### Searching films that contain aluminium for a given minimum direct gap

I wanted one of 9 films that contain aluminium with a minimum direct gap of 1.921 eV, within 0.050 eV. The candidates were calculated one by one with PBE+D3(BJ) in CP2K.

Here is the mean nearest-neighbour distance for each candidate, taken from earlier calculations:

```
candidate,crystal structure,film,mean nearest-neighbour distance (Å)
AlAgSeS(010),Cc,12.5 Å,2.3555
Al2GaAs2P(010),Imm2,18.0 Å,2.3915
Al2GaN3(010),Imm2,14.1 Å,1.8752
AlGaBiAs(11-20),R3m,10.8 Å,2.5411
AlAs(110),zinc blende,16.2 Å,2.4508
AlGaO3(10-11),R-3,8.1 Å,1.8150
AlInO3(100),C2/m,12.8 Å,1.8545
AlGaInSb3(11-20),P3m1,4.4 Å,2.6762
Al2GaB3P3N3(10-10),P31m,14.3 Å,1.7366
```

Earlier results for films that contain aluminium show that a larger mean nearest-neighbour distance mostly goes with a smaller minimum direct gap, so that's a useful guide for picking the next candidate.

The first calculation is for AlGaInSb3(11-20). It gives 1.277 eV.

Too low. Moving to a smaller mean nearest-neighbour distance, the next candidate is AlAgSeS(010) (2.3555 Å), which gives 1.901 eV.

It's within the tolerance, so this is the one. Total: two runs.